**Using the pressure to bring the lattice parameter b of IrMoSiGe (Pmm2) to a chosen value**

We wanted to find the pressure at which IrMoSiGe (Pmm2) had a lattice parameter b of 4.219 Å, give or take 0.002 Å. For that we ran PET-OMAD-S in UPET 0.3.1. Only the settings 0, 3, 6 and 9 GPa are admissible for the calculations.

We started at 0 GPa and got 4.250 Å.

At this point the value was too high. We knew that pressure usually shortens the lattice parameters, so we moved to 6 GPa, which gave 4.219 Å. This result was close enough to the target of 4.219 Å, and the search ended after two runs.